Among 8 crystals that contain manganese, we look for one whose Debye temperature is 197 K, allowing 4 K. Each candidate's Debye temperature is calculated in turn using PET-OMat-S in UPET 0.3.1. Earlier calculations provide the mean nearest-neighbour distance for each of the candidates, which we collect in the table below.

| candidate | mean nearest-neighbour distance (Å) |
|---|---|
| Hf2MnZnO6 (R3) | 2.058 |
| Mn3Co2PtGe6 (Cmmm) | 2.491 |
| MnCo3 (P4/mmm) | 2.451 |
| MnCuTe2 (P4/mmm) | 2.799 |
| MnFe3Pt4 (I4/mmm) | 2.698 |
| NbMnAs2 (P-3m1) | 2.533 |
| Mn2Co2Ni3Pd (Pmm2) | 2.499 |
| BaHfMn2O6 (R3) | 2.093 |

To decide which candidate to try, we rely on earlier results for crystals that contain manganese, in which those with a larger mean nearest-neighbour distance mostly have a lower Debye temperature.

The search starts with BaHfMn2O6, for which the result is 402 K.

The value is too high. A larger mean nearest-neighbour distance should help, so we take MnCuTe2, whose mean nearest-neighbour distance is 2.799 Å, and obtain 200 K.

We have therefore found the crystal in question and can stop here.